For RbTiCuN2 (P-4m2), we are looking for the biaxial strain in the (110) plane that gives an in-plane stress of −1.8 GPa within 0.3 GPa. Each run is a PBEsol calculation in VASP 6.6.1. We can carry out the calculations at -1.6, -0.8, +0.8 and +1.6 %, and at no other settings.

First up is the run at −1.6 %, which gives −3.2 GPa.

So far the result is too low. Since more stretching needs more tensile stress, we moved to +0.8 % next, and that gave 1.4 GPa.

A straight line through the last two runs reaches the target at about −0.87 %. The nearest setting we can use is −0.8 %, which gives −1.6 GPa.

This is close enough to the target of −1.8 GPa, and we stop after three runs.

Below is the complete list of runs, kept in the order they were made.

| strain (%) | in-plane stress (GPa) |
|---|---|
| −1.6 | −3.2 |
| 0.8 | 1.4 |
| −0.8 | −1.6 |